The task is to find which of 9 crystals of space group P4mm that contain oxygen has a band gap of 4.066 eV, within 0.050 eV. The band gap is calculated for one candidate at a time, with G0W0@PBE in ABINIT 10.8.3. Before these calculations, all structures were relaxed with PBEsol.

The following table gives the mean atomic mass of each candidate, known beforehand.

| candidate | mean atomic mass (u) |
|---|---|
| NaNbO3 | 32.8 |
| SnPbO3 | 74.8 |
| BaTiO3 | 46.6 |
| RbNbO3 | 45.3 |
| CaZrO3 | 35.9 |
| LiNbO3 | 29.6 |
| KNbO3 | 36.0 |
| SrTiO3 | 36.7 |
| CaTiO3 | 27.2 |

Within crystals of space group P4mm that contain oxygen, the band gap is mostly smaller where the mean atomic mass is higher. This rule from earlier results directs the search.

The first run is for NaNbO3. It gives 3.031 eV.

The target is higher than this. A lower mean atomic mass is needed. CaTiO3, with 27.2 u, yields 4.031 eV.

This is within the tolerance. This crystal is the one sought.